### Search over biaxial strain in the (111) plane for the target strain normal to the plane of NaMnH3 (cubic perovskite)

For NaMnH3 (cubic perovskite), we vary the biaxial strain in the (111) plane and calculate the strain normal to the plane with PBEsol in VASP 6.6.1 until it meets 0.9 %, within 0.1 %. Only the settings -1.5, -0.75, +0.75 and +1.5 % are available for runs.

At +1.5 %, the first calculation yields -0.8 %. The value so far is too low. Since a crystal that is stretched in a plane usually gets thinner across it, the search moves to +0.75 %, which gives -0.4 %. The last two runs, joined by a straight line, point to roughly -1.69 %. At -1.5 %, the nearest available setting, the result is 0.9 %. That is within the tolerance, which ends the search after three runs.